# Finding the biaxial strain in the (010) plane that gives W3MoS8 (Pmm2) a chosen density

For W3MoS8 (Pmm2), the question is which biaxial strain in the (010) plane gives a density of 7.38 g/cm³ within 0.01 g/cm³. It is answered with GFN1-xTB calculations, run in tblite. Runs are possible at -0.8, 0, +0.8 and +1.6 %, and not at any setting in between.

A first run is made at 0 %. It gives 7.29 g/cm³. It is known that stretching a crystal usually lowers its density. As the value obtained so far is too low, the search moves to -0.8 %, and the result there is 7.39 g/cm³. The target, 7.38 g/cm³, is reached within the tolerance, so the search ends.